This section describes a search among 11 crystals of space group Imm2 that contain oxygen for a longitudinal speed of sound of 5.501 km/s, allowing 0.100 km/s. Candidates are calculated one at a time with PBEsol in the unnamed plane-wave code.

The following table gives the volume per atom for each candidate. All values come from earlier calculations.

```
candidate     volume per atom (Å³)
TiZn2Ni2SiO8                   9.9
BaSrCa2Sb2O                   28.9
ScGa2InO6                     11.3
CsRb5O6                       22.2
Mg2Zn2SiSnO8                  10.5
MgZnAl2Ga2O8                   9.9
NaLi3Cu4O4                    12.3
Mg2Zn2CdO5                    12.6
HfSiGeSnO8                    10.5
TiWO4                         16.0
SiGeSnPbO8                    10.8
```

For crystals of space group Imm2 that contain oxygen, earlier results indicate that the longitudinal speed of sound is mostly lower where the volume per atom is larger. The choice of candidates follows this trend.

1. For SiGeSnPbO8, the first candidate, the calculation yields 6.797 km/s.
2. We are above the target, so a crystal with a larger volume per atom comes next. For TiWO4, with 16.0 Å³, the value is 5.071 km/s.
3. The linear estimate from the last two results is a volume per atom of about 14.7 Å³. Among the remaining crystals, Mg2Zn2CdO5, with 12.6 Å³, is nearest, and its value is 5.916 km/s.

Here the search stops with no hit. The rule behind the search, applied to the results gathered so far, calls for a volume per atom between 12.6 Å³ and 16.0 Å³. No candidate left untried lies between these bounds. The best result obtained is still that of Mg2Zn2CdO5, which gave 5.916 km/s.